# Finding a chosen band gap among crystals of two elements

Target: a band gap of 0.76 eV, within 0.06 eV, for one of 13 crystals of two elements. Calculations are done one at a time with PBE in ABINIT 10.8.3. All calculations start from structures relaxed with PBE+D3(BJ).

Already available for all candidates is the mean atomic mass:

```
candidate          mean atomic mass (u)
PtSe2 (CdI2 type)                   118
GaS (P-6m2)                          51
TaS2 (P6_3/mmc)                      82
WS3 (P4/nmm)                         70
GaTe (P-6m2)                         99
NbS2 (R3m)                           52
TiCl4 (P2/c)                         38
MoS2 (R3m)                           53
HfTe2 (CdI2 type)                   145
WS2 (P6_3/mmc)                       83
GaSe (P-6m2)                         74
HfSe2 (CdI2 type)                   112
In2Te3 (P3m1)                       122
```

Among crystals of two elements, a higher mean atomic mass mostly goes with a smaller band gap, according to earlier results. The choice follows this. Run 1 is TaS2. Result: 0.00 eV. The result lies below the target. The next candidate therefore has a lower mean atomic mass: GaS, at 51 u, which gives 1.55 eV. A straight line through the last two results puts the target at a mean atomic mass of about 67 u. Nearest among those left is WS3 (70 u), which gives 0.00 eV. Drawing a straight line through the two latest points gives a mean atomic mass of roughly 61 u. MoS2, with 53 u, is nearest and yields 0.75 eV. This crystal fits the target, and the search ends after four runs.